The question here is what biaxial strain in the (001) plane brings the mean nearest-neighbour distance of YGaN2 (P-4m2) to 2.058 Å, within 0.001 Å. Runs with PET-OMAD-S in UPET 0.3.1 are used to find it. The settings covered by the runs are -3, -2, -1 and 0 %. No other settings can be checked with this data.

Starting at 0 %, the calculation gives 2.064 Å.

We know that stretching a crystal usually moves its atoms apart. With the value so far too high, the next run is placed at -1 %. It gives 2.058 Å.

The result is within the tolerance, so the search stops here.